At which share of As replaced by Sb does the lattice parameter b of AlGaInAs3 (Pm) reach 4.3912 Å, within 0.0200 Å? This was determined by r2SCAN calculations in VASP 6.6.1. Calculations are available only at 0, 33.3, 66.7, 83.3 and 100 %.

The first run, at 66.7 %, gives 4.3290 Å.

A second run at 83.3 % is needed to find the direction, since the value so far is too low. It returns 4.3951 Å.

As this lies within the tolerance around the target value, 4.3912 Å, the search stops here after two runs.

Between the runs, interpolation gives about 82.3 % as the setting for precisely 4.3912 Å.